Question: which of 9 sheets that contain antimony has an interlayer binding energy of 0.3900 J/m², within 0.0080 J/m²? We calculate the interlayer binding energy one candidate at a time, using PET-MAD-S 1.6+D3(BJ) in UPET 0.3.1. Earlier calculations give the layer spacing of each candidate. The table below lists them.

| candidate | form | layer spacing (Å) |
|---|---|---|
| BiSbS3 | parallel, S over Bi | 9.33 |
| BiSbTeSe2 | turned 180°, Se over Se | 10.82 |
| GaSbSe2S | parallel, Se over Se | 9.14 |
| ScSbTe3 | turned 180°, Te over a deeper Te | 10.36 |
| BiSbTe2Se | parallel, Te over Te | 11.19 |
| SbAsTeSe2 | parallel, Se over Se | 10.49 |
| BiSbTe3 | parallel, Te over a deeper Te | 10.57 |
| Sb2TeSe2 | parallel, Se over Te | 10.81 |
| ScSbTeSe2 | parallel, Te over a deeper Se | 9.69 |

Among sheets that contain antimony, a larger layer spacing mostly goes with a lower interlayer binding energy. This comes from earlier results. It helps us pick the next candidate.

Candidate 1 is Sb2TeSe2. It gives 0.1956 J/m². This is too low. So we pick a crystal with a smaller layer spacing: ScSbTeSe2, at 9.69 Å. It gives 0.4419 J/m². The result is above the target. The next candidate should have a larger layer spacing. We take ScSbTe3, whose layer spacing is 10.36 Å, and get 0.3882 J/m². This is the crystal the search was after. It took three runs to find it.